The question for Sr2HfRuO6 (P4/mbm) is which biaxial strain in the (001) plane gives an in-plane stress of 5.23 GPa within 0.60 GPa. Runs with PET-MAD-S 1.6 in UPET settle it. The available runs cover -2, -1, +1 and +2 % and no other settings.

At −2 %, the first result is −7.03 GPa.

Setting −1 % is tried next and gives −3.44 GPa. The choice follows from the last result being too low, since more stretching needs more tensile stress.

From the last two runs, a linear estimate gives +1.4 %. At +1 %, the closest available setting, the result is 3.28 GPa.

A straight line through the last two runs reaches the target at about +1.6 %. The nearest available setting is +2 %, which gives 6.29 GPa.

The search ends without a match. Settings +1 % and +2 % are neighbours, and their results enclose 5.23 GPa, yet both fall outside the tolerance. Closest is +2 % at 6.29 GPa. Linear interpolation puts the target near +1.6 %.